Change in volume per atom of GeO2 (rutile) as a function of pressure

GeO2 (rutile): the pressure that gives a change in volume per atom of -4.5 % within 0.2 % is sought. Each run uses PBE+D3 in CP2K. Only 2.5, 5, 7.5 and 10 GPa are open for calculation.

First run at 5 GPa gives -2.4 %. Too high, and the direction is not yet known. Second run at 10 GPa: -4.4 %. The target is met within tolerance after two runs. No further runs.